The goal is the biaxial strain in the (100) plane that brings the minimum direct gap of ZrSiO4 (I4_1/amd) to 5.46 eV, with a tolerance of 0.01 eV. The runs use SCAN in VASP 6.6.1. A relaxation with r2SCAN precedes these calculations and supplies the crystal structures. For this question, the workflow performs runs at 0, +0.5, +1 and +1.5 % and at no intermediate setting.

The search begins at +1.5 %, with a result of 5.35 eV.
The first run uses a setting at the end of the available range and gives a value that is too low. Only settings on one side remain, so the next run uses +0.5 %, which gives 5.42 eV.
A straight line through the two latest results meets the target near -0.07 %, so the next run uses 0 % and returns 5.46 eV.
That is within the tolerance, which ends the search after three runs.